The question is which of 11 crystals of space group I4/mmm that contain phosphorus has a density of 6.50 g/cm³, within 0.10 g/cm³. We calculate the density one candidate at a time, with PBE in VASP.

For every candidate we already have the mean atomic mass, and the table gives it.

\begin{tabular}{lr}
\hline
candidate & mean atomic mass (u) \\
\hline
BaRh2P2 & 81 \\
CsMn2P2 & 61 \\
YAg2P2 & 73 \\
TaNb2P3 & 77 \\
SrRh2P2 & 71 \\
CaRh2P2 & 62 \\
LaCo2P2 & 64 \\
Sc2Ga2PN3 & 38 \\
CsZr2P2 & 75 \\
Hf4P4C & 94 \\
K5Sr2P3 & 46 \\
\hline
\end{tabular}

For crystals of space group I4/mmm that contain phosphorus, earlier results suggest that where the mean atomic mass is higher, the density is mostly higher as well. That points us toward the next candidate.

We start with SrRh2P2, which gives 6.33 g/cm³. The value falls short, so we go to YAg2P2, whose mean atomic mass of 73 u is higher. We obtain 6.49 g/cm³. That matches the target of 6.50 g/cm³, so this crystal is the one sought.